Our task is to locate the biaxial strain in the (110) plane that brings the density of states near the Fermi level of CoNiPd2 (P4/mmm) to 1.64 states/eV per atom, within 0.01 states/eV per atom, by means of PBE calculations in GPAW 26.7.0. The admissible settings for a run are -1.5, 0, +1.5 and +3 %. No other values can be treated.

Starting at 0 %, we obtain 1.52 states/eV per atom. The value falls short of the target, but one run does not tell us which way to proceed. We therefore try +1.5 %, which gives 1.58 states/eV per atom. From a linear estimate based on the last two runs, the target should be reached at about +3.0 %. The run at +3 %, the nearest possible setting, gives 1.63 states/eV per atom. This agrees with the target within the tolerance, and the search concludes.

All of the runs described so far are summarised below in the order of their execution.

| strain (%) | DOS within 0.2 eV of the Fermi level (states/eV per atom) |
|---|---|
| 0 | 1.52 |
| 1.5 | 1.58 |
| 3 | 1.63 |